Among 9 crystals that contain antimony, we look for one with an effective electron mass within 0.01 mₑ of 0.25 mₑ. Calculations with rSCAN in VASP 6.6.1 are run for one candidate at a time. The structures used here come from an earlier relaxation with r2SCAN.

We begin from earlier calculations, which give the following minimum direct gap for the candidates.

| candidate | structure | minimum direct gap (eV) |
|---|---|---|
| AlGa2SbAs2 | I-4m2 | 0.7 |
| B3SbAsP | Imm2 | 0.7 |
| Al5GaSb2P4 | Cm | 1.0 |
| Al3Ga3Sb5As | P3m1 | 0.4 |
| Ga3SbAsP | Imm2 | 0.6 |
| Ga6SbAsP4 | C222 | 1.1 |
| Al2GaSb2As | Imm2 | 0.9 |
| Zr2Pb4Sb2O13 | Imm2 | 2.5 |
| K2TaSbO6 | P4/mmm | 2.0 |

Earlier results for crystals that contain antimony show that those with a larger minimum direct gap mostly have a larger effective electron mass. This guides the choice.

We begin with Ga3SbAsP. Its effective electron mass comes out as 0.06 mₑ. Since the value is too low, we choose K2TaSbO6, whose minimum direct gap is larger, at 2.0 eV. Its result is 0.25 mₑ. No further crystals need to be checked, since this one is within the tolerance of the target.